Thickness of a film with (111) faces as a means of setting the net spin moment per atom of Fe3Pt (Cu3Au type)

Using GPAW and PBEsol, a series of runs was performed on Fe3Pt (Cu3Au type) to locate the thickness of a film with (111) faces at which its net spin moment per atom equals 2.208 μB within 0.004 μB. Runs can be carried out at 4.2, 6.4, 8.5 and 10.6 Å and at no other settings.

The value obtained at 10.6 Å, the starting point, is 2.117 μB. The value from the first run, taken at an end of the range, was too low. Since the search cannot go further in that direction, it proceeds to 8.5 Å, where the value is 2.134 μB. Moving in the same direction, the search continues at 6.4 Å, as the previous step fell short. The result is 2.211 μB. This result is close enough to the target, within the stated tolerance, and the search ends at this point.

The complete set of runs, in the order in which they were made, is given in the following table.

| thickness (Å) | net moment per atom (μB) |
|---|---|
| 10.6 | 2.117 |
| 8.5 | 2.134 |
| 6.4 | 2.211 |